Among 9 crystals that contain gallium, a crystal with a volume per atom of 14.0 Å³ within 0.5 Å³ is sought. The candidates are calculated one after another with PET-OMAD-S in UPET 0.3.1. The mean atomic mass is already known for each candidate and is listed in the following table.

| candidate | structure | mean atomic mass (u) |
|---|---|---|
| GaAuSnS4 | I-4 | 73 |
| Al2GaInN4 | P3m1 | 37 |
| GaMo3 | Pm-3n | 89 |
| NbGaC2 | P-3m1 | 47 |
| GaN | NiAs type | 42 |
| LaGaSe3 | cubic perovskite | 89 |
| AlGaIn4As6 | P3m1 | 84 |
| MgCr6Al2GaAs3 | P-6m2 | 53 |
| GaB2SbAs2 | P3m1 | 60 |

For crystals that contain gallium, it is known from earlier results that the volume per atom is mostly larger where the mean atomic mass is higher. This relation served as a guide in the search.

The first crystal examined is Al2GaInN4, and its volume per atom is 11.9 Å³.

The result lies below the target. Accordingly, GaN, whose mean atomic mass of 42 u is higher, is calculated next and gives 9.6 Å³.

The value for GaN does not follow the rule of thumb and lies further from the target. Other factors besides the mean atomic mass must therefore play a role, and the search goes on. To raise the result, a crystal with a higher mean atomic mass is selected: MgCr6Al2GaAs3 (53 u). Its calculation yields 13.7 Å³.

The target of 14.0 Å³ is reached within the tolerance, and the search was completed after three runs with this crystal.